## Searching crystals of three elements for a target bulk modulus

Target: a bulk modulus of 157.32 GPa, within 4.00 GPa, from a pool of 10 crystals of three elements. Each run covers one candidate, using SevenNet-0+D3(BJ) in SevenNet 0.13.0. Earlier calculations give the mean nearest-neighbour distance of each candidate, listed below.

\begin{tabular}{lr}
\hline
candidate & mean nearest-neighbour distance (Å) \\
\hline
ZnSnO2 (I4mm) & 2.10 \\
GaCuS2 (Ama2) & 2.25 \\
HfGeO4 (Cmmm) & 1.94 \\
ZrHfS4 (I-4m2) & 2.52 \\
BaSi2O5 (C2/m) & 1.82 \\
LuScO3 (R-3c) & 2.02 \\
NaGaO2 (Pna2\_1) & 1.96 \\
LuSbO4 (P2\_12\_12) & 2.01 \\
MoTeSe (P-6m2) & 2.63 \\
AlIn3O6 (R3) & 2.01 \\
\hline
\end{tabular}

The choice is guided by earlier results for crystals of three elements: where the mean nearest-neighbour distance is larger, the bulk modulus is mostly lower. Starting from ZrHfS4, the calculated bulk modulus is 53.88 GPa. With the result too low, we turn to LuScO3, which has a smaller mean nearest-neighbour distance (2.02 Å). Result: 138.31 GPa. The linear estimate from the last two results is a mean nearest-neighbour distance of about 1.91 Å. HfGeO4, with 1.94 Å, is nearest among those left and gives 215.01 GPa. The value lies above the target. Next is LuSbO4, whose mean nearest-neighbour distance of 2.01 Å is larger, and it gives 159.20 GPa. That matches the target of 157.32 GPa, and the search among crystals stops here.